## Screening crystals that contain indium for a target transverse speed of sound

Among 10 crystals that contain indium, one with a transverse speed of sound of 1.26 km/s, within 0.10 km/s, is sought. The transverse speed of sound is obtained with PET-OMat-S in UPET 0.3.1, one candidate per run.

For each candidate, the mean nearest-neighbour distance from earlier calculations is given below.

| candidate | structure | mean nearest-neighbour distance (Å) |
|---|---|---|
| In4SbPN2 | Cm | 2.326 |
| Al7In2Ni6 | R3 | 2.456 |
| Sc2Al2InN5 | C2/c | 2.111 |
| In4Ni | I4_1/a | 2.695 |
| Sc7InN8 | R-3m | 2.263 |
| InBiTe2 | R-3m | 3.231 |
| In5Ni2Ag2Bi | P3m1 | 2.796 |
| AlInBiAs | Pmm2 | 2.648 |
| GaInAsN | Pmm2 | 2.208 |
| ZrInFeCo | F-43m | 2.712 |

The candidates are crystals that contain indium. For such crystals that contain indium, earlier results link a larger mean nearest-neighbour distance with a lower transverse speed of sound in most cases. The choice relies on this link. Starting with In4Ni, the result is 1.55 km/s. To bring the value down, In5Ni2Ag2Bi is calculated next, with a larger mean nearest-neighbour distance of 2.796 Å. It yields 1.31 km/s. The value falls inside the tolerance. This is the crystal the search was for.